**Finding the pressure at which TiMo (R-3m) reaches a target density**

The question addressed here is which pressure brings the density of TiMo (R-3m) to 7.392 g/cm³, to within 0.010 g/cm³, and it is answered by a series of PBE calculations with CP2K. Only the settings 0, 1.5, 3 and 6 GPa are admissible in the runs, which means that the search proceeds over these values alone.

The search opens with a run at 0 GPa, which gives 7.290 g/cm³.

As the current result is too low and pressure raises the density, the search continues on the side this indicates, with 1.5 GPa. That run gives 7.356 g/cm³.

From a straight line through the last two points, the target should lie at about 2.3 GPa. The closest setting that can be used is 3 GPa, which yields 7.421 g/cm³.

The search ends without a setting that satisfies the tolerance. Settings 1.5 GPa and 3 GPa are neighbours and their results enclose the target of 7.392 g/cm³, yet both miss it by more than allowed. Interpolating linearly between them places the target near 2.3 GPa, while the closest actual result, 7.421 g/cm³, belongs to 3 GPa.